### Which of the crystals of space group I4/mmm that contain gold has the required basal-plane phonon-limited resistivity at 300 K?

We are given 12 crystals of space group I4/mmm that contain gold and wish to find one whose basal-plane phonon-limited resistivity at 300 K lies within 0.40 μΩ cm of 12.24 μΩ cm. The basal-plane phonon-limited resistivity at 300 K is computed for a single candidate at a time, with r2SCAN in the unnamed plane-wave code. We begin with the Drude plasma energy of each candidate, known from previous calculations and set out below.

```
candidate  Drude plasma energy (eV)
YAu2                          4.910
Cu3Au                         8.244
ScAu2                         4.591
Ag3Au                         8.414
AuPt3                         5.963
AuPt2                         6.322
InAu3                         8.261
LuAu2                         5.216
Au3Pd                         7.158
Au3Pt                         6.904
Au                            9.143
AgAu3                         8.318
```

In earlier results for crystals of space group I4/mmm that contain gold, those with a higher Drude plasma energy have mostly had a lower basal-plane phonon-limited resistivity at 300 K, so we choose candidates with this in mind.

Take Au first. Its calculated basal-plane phonon-limited resistivity at 300 K is 2.88 μΩ cm. That is too low, so we turn to a crystal with a lower Drude plasma energy: AuPt2, whose Drude plasma energy is 6.322 eV. It gives 12.07 μΩ cm. So this is the crystal we were seeking, and no further candidates need be examined.